Finding the share of Se replaced by S that gives Sc2Ge2Se5 (P-3m1) a target band gap

This search looks for the share of Se replaced by S at which Sc2Ge2Se5 (P-3m1) reaches a band gap of 0.869 eV, within 0.010 eV. I ran the calculations with rVV10 in the unnamed plane-wave code. I can only run calculations at the following settings: 0, 40, 60, 80 and 100 %.

I began with a run at 60 %, which gave 0.984 eV. The value is above the target. To find the direction, I tried 40 %, which gave 0.870 eV. The result lies within the tolerance of the target, so no further runs are needed.